**SrGa2 (P6/mmm) and its volume per atom: a scan of strain along [1-100] under uniaxial stress**

Runs with SCAN in GPAW are used to determine the strain along [1-100] under uniaxial stress at which SrGa2 (P6/mmm) has a volume per atom of 25.095 Å³, within 0.040 Å³. Results can only be obtained for -4.5, -3, -1.5 and 0 %.

Starting at 0 %, the result is 25.585 Å³. At this stage the result is too high. It is known that stretching a crystal usually gives it more volume, so the search moved to -1.5 %, which gave 25.332 Å³. On a linear estimate from the two latest runs, the target lies near -2.9 %. The nearest setting is -3 %, giving 25.087 Å³. The result is within the tolerance, and no further runs are needed.